Calculations with PBEsol in VASP are used to locate the biaxial strain in the (0001) plane at which ZnCd3Se4 (P3m1) has a mean nearest-neighbour distance of 2.5568 Å, within 0.0009 Å. Calculations are available only at -2.25, -1.5, -0.75 and 0 %.

The initial run is made at 0 % and gives 2.5630 Å.
So far the value is too high. It is known that stretching a crystal usually moves its atoms apart. The next run accordingly used -1.5 % and obtained 2.5505 Å.
A straight line through the last two runs reaches the target at about -0.74 %. The nearest available setting is -0.75 %, which gives 2.5566 Å.
This lies within the tolerance, and the search ends after three runs.